# Search over biaxial strain in the (001) plane for a chosen minimum direct gap of InP (zinc blende)

This search looks for the biaxial strain in the (001) plane that brings the minimum direct gap of InP (zinc blende) to 0.59 eV, to within 0.01 eV, using RPBE calculations in Elk. A prior relaxation with PBEsol provided the crystal structures for these calculations. The set of permitted settings is limited to -1, 0, +1 and +2 %.

Starting at 0 %, the run returns 0.82 eV.

The result lies above the target. To find the direction, a second run at -1 % is needed, and it gives 0.83 eV.

Wrong direction, so the next run is placed at +2 %, on the other side, with the result 0.59 eV.

The target of 0.59 eV is met within the tolerance after three runs.